### Screening crystals of two elements for a given density

The question is which of 11 crystals of two elements has a density within 0.3 g/cm³ of 1.8 g/cm³. LDA calculations in VASP are done for one candidate at a time. The following table gives the known mean atomic mass of every candidate.

| candidate | structure | mean atomic mass (u) |
|---|---|---|
| GaTl | rock salt | 137.1 |
| KBr | P6_3/mmc | 59.5 |
| SnS | Cmcm | 75.4 |
| CaMg | CsCl type | 32.2 |
| AuSb2 | fluorite | 146.8 |
| TlCl | rock salt | 119.9 |
| AgAu | R-3m | 152.4 |
| NbTc | Cmmm | 95.0 |
| TlCl | CsCl type | 119.9 |
| TiAl2 | Cmmm | 33.9 |
| BaSi | Cmcm | 82.7 |

For crystals of two elements, earlier results indicate that the density is mostly higher when the mean atomic mass is higher. This rule guided the next choice. AgAu is calculated first. Its density is 15.5 g/cm³. The value exceeds the target. Next is CaMg, whose mean atomic mass is lower, at 32.2 u. The result is 1.9 g/cm³. The result matches the target of 1.8 g/cm³, so this is the crystal sought. The search took two runs.